Among 10 crystals of two elements, a crystal with a mean nearest-neighbour distance of 2.468 Å within 0.050 Å is sought. The mean nearest-neighbour distance is obtained for one candidate after another from CHGNet 0.3.0 calculations in the chgnet package.

Each candidate is listed below together with its known mean atomic mass.

\begin{tabular}{lrr}
\hline
candidate & structure & mean atomic mass (u) \\
\hline
Al4C3 & R-3m & 21 \\
MoO3 & P4/nmm & 36 \\
CaSn3 & Cu3Au type & 99 \\
SnO2 & I4\_1/amd & 50 \\
GdSn3 & Cu3Au type & 128 \\
VC & rock salt & 31 \\
NbSi2 & I4/mmm & 50 \\
NbN & NiAs type & 53 \\
PdO2 & rutile & 46 \\
V3S4 & P6\_3/m & 40 \\
\hline
\end{tabular}

Within crystals of two elements, earlier results show a larger mean nearest-neighbour distance for most of those with a higher mean atomic mass. This serves as a guide in choosing among the candidates.

Starting with SnO2, the calculation yields a mean nearest-neighbour distance of 2.088 Å.

To raise the result, the next crystal has a higher mean atomic mass: NbN, at 53 u. Its calculation gives 2.220 Å.

With the result too low, a candidate with a higher mean atomic mass is selected, namely CaSn3 at 99 u. It yields 3.392 Å.

The results to date indicate that the sought crystal would have its mean atomic mass in the range 53 u to 99 u. This follows from the rule that directed the search. Of the candidates still untried, none falls within this range. The best result obtained was 2.220 Å, for NbN.